In this example we search for a value of the biaxial strain in the (110) plane. At that value, the volume per atom of Si (diamond) should be 20.29 Å³, give or take 0.09 Å³. We use PBEsol in VASP 6.6.1 for every run. Only the following settings can be chosen for a run: -3, -1.5, 0, +1.5 and +3 %.

First we try 0 %. We obtain 20.07 Å³.

The current value is too low. Here the physics helps, since stretching a crystal usually gives it more volume. The next setting is therefore +3 %. It gives 21.00 Å³.

Runs at 0 % and +3 % enclose the target. The next setting, +1.5 %, sits between them. It yields 20.52 Å³.

Look at 0 % and +1.5 %. No other setting lies between them. The target of 20.29 Å³ falls between their results. But both results miss the tolerance. So the search ends with 0 % as the closest, at 20.07 Å³. Drawing a straight line between the two results gives about +0.7 %.